### Which of the crystals that contain silicon reaches a target density

Which of 10 crystals that contain silicon has a density of 8.2 g/cm³, within 0.2 g/cm³? The density is calculated for one candidate at a time, with PBEsol in VASP 6.6.1.

The candidates and their known values of the mean atomic mass are given below.

```
candidate              mean atomic mass (u)
ZrHfCo4Si3Ge (Amm2)                      66
Hf3TiNi4Si4 (P-43m)                      78
ZrSiGeN4 (I2_12_12_1)                    35
Hf2SiGeO8 (P2/c)                         49
NiRuSiGe (Pmn2_1)                        65
WSiO4 (Pnna)                             46
Fe2CoSi (F-43m)                          50
TaGaSi (P3_212)                          93
Ni3PtSiGe3 (Pm)                          77
Pt2Ir2Si3Ge (Pm)                        116
```

The choice here is guided by earlier results for crystals that contain silicon: a higher mean atomic mass mostly comes with a higher density.

Calculating ZrSiGeN4 first gives a density of 5.3 g/cm³.

The result lies below the target. The next candidate therefore has a higher mean atomic mass: ZrHfCo4Si3Ge, at 66 u, which gives 8.3 g/cm³.

With this result, the search has found its crystal after two runs.